## Finding the strain along [100] under uniaxial stress that gives TaNbCoRu5 (Immm) a set density

We sought the strain along [100] under uniaxial stress at which the density of TaNbCoRu5 (Immm) reached 12.098 g/cm³ to within 0.010 g/cm³, using MACE-MPA-0 calculations in MACE. Runs were possible only at -3, -1.5, 0, +1.5 and +3 %.

At +3 %, the first result was 11.830 g/cm³.

So far the value had been too low. As stretching a crystal usually lowers its density, the search continued at +1.5 %, where the result was 11.894 g/cm³.

From a straight line through the last two points, the target lay at about -3.3 %. The run at -3 %, the nearest setting, gave 12.098 g/cm³.

That result lay close enough to the target of 12.098 g/cm³, so no further runs were made.